In this part we want to find the shear strain between [110] and [001] at which the maximum zone-centre phonon frequency without LO shift of Cu2O (Pn-3m) reaches 667 cm⁻¹, within 1 cm⁻¹. To answer this we ran calculations with PET-OMat-S+D3(BJ) in UPET. The calculations could be done at 0, +1.5, +3 and +4.5 % only.

At 0 %, the result is 660 cm⁻¹.

The value from the first run, at the extreme setting, was too low. With only one direction left to go, we moved on to +1.5 %. This run gave 661 cm⁻¹.

Since the last step helped but did not reach the target, we continued to +4.5 %, which gives 675 cm⁻¹.

Following a straight line through the two latest points, the target should be at roughly +2.8 %. At +3 %, the closest setting available, we get 667 cm⁻¹.

This is close enough to 667 cm⁻¹, and we are done after four runs.